This experiment determines, with PBE in VASP, the biaxial strain in the (10-10) plane at which MnFe2 (CdI2 type) has a volume per atom within 0.02 Å³ of 10.97 Å³. The available settings are limited to -1.5, -0.75, 0, +0.75 and +1.5 %, and each run uses one of these.

The first run is made at 0 % and gives 11.18 Å³. At this stage the result is too high, and stretching a crystal usually gives it more volume. Setting -0.75 % is therefore run next. It gives 11.08 Å³. A straight line through the last two runs reaches the target at about -1.57 %. The nearest available setting is -1.5 %, which gives 10.98 Å³. The result agrees with the target of 10.97 Å³ to within the tolerance, so the search is complete after three runs.